### A screen of point defects in crystals that contain oxygen for a given substitution energy

This record asks which of 10 point defects in crystals that contain oxygen has a substitution energy of 5.4 eV, to within 0.2 eV. The substitution energy is calculated for one candidate at a time with PET-OMAD-S in UPET 0.3.1.

The candidates and their changes in volume per atom, as obtained in earlier calculations, are as follows:

```
candidate  crystal structure                      defect  change in volume (%)
Li2HfMoO6                 R3   W-doped, cell of 40 atoms                   0.1
AlInCdO4                 R3m  Ge-doped, cell of 28 atoms                   1.1
Ti2O3                   R-3c  Pb-doped, cell of 40 atoms                   3.1
Na2CaOF2              P4/mmm  Li-doped, cell of 24 atoms                  −2.0
ScInCu2O4              P-3m1  Zr-doped, cell of 32 atoms                   0.9
AlGaO3                   R32  Ge-doped, cell of 40 atoms                   0.7
Hf2CO                   R-3m  Ta-doped, cell of 28 atoms                  −0.6
Ag5Pb2O6               P-31m  Cu-doped, cell of 26 atoms                  −1.8
Ag2SeO4                 Fddd  Zn-doped, cell of 28 atoms                  −4.4
SnSiO4                  Cmmm  Ga-doped, cell of 24 atoms                  −1.9
```

Among point defects in crystals that contain oxygen, a larger change in volume per atom has mostly gone with a higher substitution energy in earlier results. The search used this as a guide.

The search begins with Ge-doped AlInCdO4, whose substitution energy comes out at 3.6 eV. With the result too low, the next choice is Pb-doped Ti2O3, which has a larger change in volume per atom (3.1 %). The calculation gives 5.4 eV. This crystal is therefore the one sought, and the search ends here.